For Co4Pd (Cmcm), which strain along [100] under uniaxial stress gives a mean nearest-neighbour distance of 2.3904 Å, within 0.0040 Å? Each run is a SevenNet-l3i5 calculation in SevenNet. Only the following settings are available: -3, -1.5, 0, +1.5 and +3 %.

The search begins at 0 %, with a result of 2.4141 Å.

Because stretching a crystal usually moves its atoms apart and the current value is too high, the next setting to try is -1.5 %. This yields 2.3922 Å. The value 2.3922 Å at -1.5 % is within tolerance. The search ends after two runs.